Calculations with r2SCAN, performed in the unnamed plane-wave code, are used to find the pressure that brings the Drude plasma energy of ZnCu (CsCl type) to 9.891 eV within 0.010 eV. The set of settings for which runs are possible is limited to 0, 4, 8 and 12 GPa.

Starting at 4 GPa, the calculation yields 9.979 eV.

A second run is required because the first value lies above the target and a single point does not indicate the direction. At 12 GPa, 10.135 eV is obtained.

The straight line through the two latest values crosses the target at roughly -0.5 GPa. Accordingly, 0 GPa is chosen as the nearest available setting, and 9.886 eV is obtained.

This is within the tolerance of the target, 9.891 eV, and the search was ended after three runs.